Picking out one of the crystals that contain nitrogen by its bulk modulus

Goal: find a crystal among 10 crystals that contain nitrogen with a bulk modulus of 139.4 GPa ± 5.0 GPa. Each candidate gets its own PET-OMAD-S run in UPET. Earlier calculations give the formation energy of every candidate, listed below.

| candidate | formation energy (eV/atom) |
|---|---|
| ScGaInN3 (P-3m1) | -0.6718 |
| GaIn3As3N (Pm) | -0.0959 |
| Hf2AgN3 (R-3m) | -1.3053 |
| GaInAsN (R3m) | 0.1587 |
| YIn2N3 (P-3m1) | -0.5291 |
| Li3Cu3AsN (Pmmm) | 0.1017 |
| LiTi2N3 (Cmcm) | -1.4993 |
| MgZn2N2 (P-3m1) | -0.2885 |
| Y2Sc4AlGaN8 (Cmmm) | -1.5718 |
| GaIn4As4N (I-4m2) | -0.0833 |

Among crystals that contain nitrogen, a higher formation energy has mostly gone with a lower bulk modulus in earlier results, so the search uses that as a guide.

First candidate: Hf2AgN3. Its bulk modulus comes out at 186.6 GPa. That's too high, so next is a crystal with a higher formation energy: ScGaInN3, at -0.6718 eV/atom. It gives 189.3 GPa. With ScGaInN3, the result moved off target despite its formation energy. The search goes on. Since the value lies above the target, GaIn3As3N is chosen for its higher formation energy of -0.0959 eV/atom. Its result is 66.8 GPa. The last two results, joined by a straight line, point to a formation energy of about -0.4372 eV/atom. Among the candidates left, YIn2N3 is nearest, with -0.5291 eV/atom, and gives 160.9 GPa. A straight line through the last two results puts the target at a formation energy of about -0.4301 eV/atom. Among the remaining candidates, MgZn2N2 comes nearest, at -0.2885 eV/atom. It gives 137.9 GPa. This result fits, so this crystal is the answer and the search ends.